The search looks for the thickness of a film with (100) faces that brings the density of states near the Fermi level of Zr2N (rutile) to 1.002 states/eV per atom within 0.020 states/eV per atom, using PBE calculations in SIESTA. The structures were relaxed beforehand with PBEsol. Each run must use one of the following settings: 5.4, 8.1, 10.7 and 13.4 Å.

Run 1 at 5.4 Å: 1.289 states/eV per atom. The first run used an end of the available range and gave a value above the target. Only settings on one side remain, so 8.1 Å is run next. It gives 1.011 states/eV per atom. This meets the target 1.002 states/eV per atom within the tolerance. The search ends here, after two runs.